We calculate the in-plane stress of GaP (zinc blende) with SCAN in VASP at several values of the biaxial strain in the (001) plane, and stop when it reaches -2.90 GPa within 0.40 GPa. We restrict the search to -2.4, -1.2, +1.2 and +2.4 %, since the setup allows runs at these settings only.

We start at +1.2 % and get 2.11 GPa.

The result so far is too high. Since more stretching needs more tensile stress, the search moves to -1.2 %, which gives -1.84 GPa.

A straight line through the last two runs reaches the target at about -1.8 %. The nearest available setting is -2.4 %, and it gives -3.76 GPa.

Neither -2.4 % nor -1.2 % reaches the tolerance, although -2.90 GPa lies between their results. The search therefore stops with -2.4 % as the nearest setting, giving -3.76 GPa, and estimates by a straight line that the target falls at about -1.9 %.